**The maximum zone-centre phonon frequency without LO shift of crystals that contain oxygen and the search for a target value**

We searched 16 crystals that contain oxygen for one with a maximum zone-centre phonon frequency without LO shift of 931.81 cm⁻¹, within 20.00 cm⁻¹. Each candidate was calculated in turn with MACE-MPA-0 in MACE. Earlier calculations give the mean nearest-neighbour distance of every candidate. These values are listed below.

| candidate | structure | mean nearest-neighbour distance (Å) |
|---|---|---|
| SrAl2PbO6 | R32 | 2.02 |
| Be3HgO4 | Amm2 | 1.67 |
| Si2GeO6 | C2 | 1.64 |
| HfSi2PbO8 | I-4m2 | 1.74 |
| Al2CO | P-4m2 | 1.93 |
| HfTi2NbO8 | Pmmm | 2.02 |
| Y2MnNiO6 | P-6m2 | 2.00 |
| SrCaHf2O6 | I-42m | 2.18 |
| FeH2SeO5 | C2/c | 1.50 |
| HfGeO4 | Amm2 | 1.80 |
| K2Si2O5 | I4_1/a | 1.84 |
| Na12CuAgHg2O8 | Amm2 | 2.20 |
| LuHfAlO5 | Amm2 | 1.99 |
| Zn2AuSbO4 | P2/m | 2.10 |
| SiGe6O8 | P6_3mc | 1.84 |
| GaBiO3 | Cm | 1.98 |

Earlier results for crystals that contain oxygen show that those with a larger mean nearest-neighbour distance mostly have a lower maximum zone-centre phonon frequency without LO shift. We used this to guide the choice. We began with SiGe6O8, which gives 816.26 cm⁻¹. The result falls short of the target. HfSi2PbO8, with its smaller mean nearest-neighbour distance of 1.74 Å, gives 918.38 cm⁻¹. This is the crystal that was sought.